## A set formation energy sought among crystals of space group Cmc2_1 that contain palladium

Goal: among 8 crystals of space group Cmc2_1 that contain palladium, a crystal with a formation energy of 0.272 eV/atom (within 0.006 eV/atom). Each candidate was run singly with PBE in VASP 6.6.1.

Before the runs, the mean atomic mass of all candidates was available, as follows.

```json
[
  {"candidate": "PdPt2Te3", "mean atomic mass (u)": 146.56},
  {"candidate": "PdPt2S3", "mean atomic mass (u)": 98.79},
  {"candidate": "PdBi", "mean atomic mass (u)": 157.70},
  {"candidate": "CaMn4Pd", "mean atomic mass (u)": 61.04},
  {"candidate": "PdPt2Se3", "mean atomic mass (u)": 122.25},
  {"candidate": "CoPd3Bi4", "mean atomic mass (u)": 151.76},
  {"candidate": "CoPd3Sn2Bi2", "mean atomic mass (u)": 129.20},
  {"candidate": "FePd3Pb2Sb2", "mean atomic mass (u)": 129.13}
]
```

For crystals of space group Cmc2_1 that contain palladium, earlier results showed mean atomic mass and formation energy moving in opposite directions: where the mean atomic mass was higher, the formation energy was mostly lower. The candidates were chosen accordingly. The first crystal calculated was PdPt2Te3, with a result of -0.261 eV/atom. Result too low. Moved to a lower mean atomic mass with CaMn4Pd (61.04 u): 0.268 eV/atom. Done: CaMn4Pd, at 0.268 eV/atom, met the target after two runs in all.